The task is to bring the lattice parameter b of Hf (hcp) to 5.19 Å, within 0.02 Å, by changing the share of Hf replaced by Ti. Each run is a PBE calculation in VASP 6.6.1. We can only run the calculation at 0, 25, 50, 75 and 100 %. No other settings are available.

We begin with 0 % and obtain 5.55 Å. The first setting lies at the end of the range. Its value is too high. So the search continues on the one side that is left, with 50 %. This gives 5.29 Å. The linear estimate from the last two runs is about 69 %. The closest setting we can use is 75 %. There the result is 5.19 Å. That is within the tolerance, so the search stops here.